The aim is to find the shear strain between [001] and [110] that brings the minimum direct gap of SiC (zinc blende) to 4.3 eV, within a tolerance of 0.1 eV. The calculations are carried out with PBE in PySCF 2.15.1. Prior to these calculations, all structures had been relaxed using PBEsol. Calculations could be carried out only at the following settings: 0, +1.8, +3.6 and +5.4 %.

A first calculation was made at 0 %. It gave 4.7 eV. Because the first run was made at the extreme setting and its result was too high, the search can proceed in one direction only. The run at +1.8 % followed and gave 4.6 eV. The target was approached but not reached. The next run was therefore made further along, at +3.6 %, and it gave 4.5 eV. Since the last step did not go far enough, +5.4 % was tried next. The result was 4.3 eV. The target is thus met within the tolerance, and the search concludes.